# Which of the crystals of space group C2/m has the wanted volume per atom

This search looks among 16 crystals of space group C2/m for one with a volume per atom of 18.6 Å³, within 1.0 Å³. Candidates are calculated one by one with PBE in VASP.

The mean atomic mass is known for all candidates. It is listed below.

```
candidate  mean atomic mass (u)
HfBe2Si2                  50.54
MgAl2Cl2                  29.83
Ga                        69.72
Li2AlO                    14.22
LiHF2                     11.49
Sn                       118.71
NaTe2                     92.73
Br                        79.90
ZrHf2C3                   80.71
B5C2                      11.15
ZrAl3B3N                  27.33
NiO2                      30.23
MoBr6                     82.20
SiB5C                     13.45
Pd                       106.42
Ge4Bi2O                  103.50
```

We choose candidates using a trend in earlier results for crystals of space group C2/m. In these, the volume per atom is mostly larger when the mean atomic mass is higher.

The first candidate is Li2AlO. Its volume per atom comes out at 12.7 Å³. Since the value is too low, we move to a higher mean atomic mass. The candidate is NiO2 (30.23 u), which gives 11.1 Å³. The result for NiO2 moved away from the target, against the rule of thumb. So the mean atomic mass is not all that counts. The search goes on. Since the value is too low, we move to a higher mean atomic mass. The candidate is HfBe2Si2 (50.54 u), which gives 14.2 Å³. By a linear estimate, the target needs a mean atomic mass of about 79.37 u. Among the remaining crystals, Br is closest at 79.90 u. Its result is 45.0 Å³. The result is above the target. The next choice is Ga, with a lower mean atomic mass of 69.72 u. It gives 19.2 Å³. This matches the target of 18.6 Å³. The search stops with this crystal.